**Search over pressure for a chosen mean nearest-neighbour distance of LaLuAl2O6 (P4/mmm)**

Target: a mean nearest-neighbour distance of 1.977 Å for LaLuAl2O6 (P4/mmm), within 0.001 Å. Calculations with PBEsol in VASP 6.6.1 search over pressure. The search is limited to runs at 0, 2.5, 5, 7.5 and 10 GPa.

A first calculation at 0 GPa yields 1.998 Å.

Because pressure usually brings the atoms closer together, a value that is too high points to 5 GPa. That setting gives 1.984 Å.

A linear estimate from the last two runs puts the target near 7.5 GPa. The closest setting, 7.5 GPa, yields 1.977 Å.

That meets the target of 1.977 Å within tolerance. The search stops here, after three runs.